## Adjusting the pressure to obtain a chosen volume per atom for GaAlP2 (P-4m2)

To find the pressure at which GaAlP2 (P-4m2) has a volume per atom of 20.24 Å³, within 0.07 Å³, a series of PET-MAD-S 1.6 calculations was run in UPET 0.3.1. Runs can be performed at 0, 1.5, 3 and 4.5 GPa, and at no settings in between.

Starting from 0 GPa, the first result is 20.39 Å³.
At this point the result is too high. It is known that pressure lowers the volume per atom. This points the search toward 1.5 GPa, where the value is 20.03 Å³.
Both neighbouring settings, 0 GPa and 1.5 GPa, miss the tolerance, although the target of 20.24 Å³ lies between their results. The search therefore reports 0 GPa as the closest, with 20.39 Å³. Interpolating linearly between the two results gives an estimate of about 0.6 GPa.